Calculations in SIESTA 5.4.2 with AM05 give the density of states near the Fermi level of one candidate at a time. The search covers 11 crystals that contain gold. The target is 0.52 states/eV per atom, within 0.02 states/eV per atom. Each crystal structure was first relaxed with r2SCAN, then used in these calculations.

For every candidate, the mean atomic mass is known in advance:

| candidate | mean atomic mass (u) |
|---|---|
| Ni3Au3Sn2 (R-3m) | 126 |
| MnAu2Sn (Heusler) | 142 |
| Au3Pd3Sn2 (R-3m) | 143 |
| TiAu (P4/nmm) | 122 |
| AgAu3 (Cu3Au type) | 175 |
| Co3Au3Sn2 (R-3m) | 126 |
| InNi3Au3Sn (Pmm2) | 125 |
| NiCuAu2Sn4 (C2/m) | 124 |
| Ag3Au3Sn2 (R-3m) | 144 |
| AuPd2Sn (Heusler) | 132 |
| AuSn8Sb (C222) | 127 |

Among crystals that contain gold, a higher mean atomic mass mostly goes with a lower density of states near the Fermi level. Earlier results show this. We use it to pick the next candidate.

The first candidate is AuSn8Sb. Its density of states near the Fermi level comes out at 0.47 states/eV per atom. That is too low. So a crystal with a lower mean atomic mass comes next: NiCuAu2Sn4, whose mean atomic mass is 124 u. It gives 0.35 states/eV per atom. For NiCuAu2Sn4, the value went the wrong way. So mean atomic mass alone does not decide the result. We continue. As the result lay below the target, TiAu was taken next for its lower mean atomic mass of 122 u, and it gave 0.53 states/eV per atom. This is within the tolerance. It is the crystal we were looking for.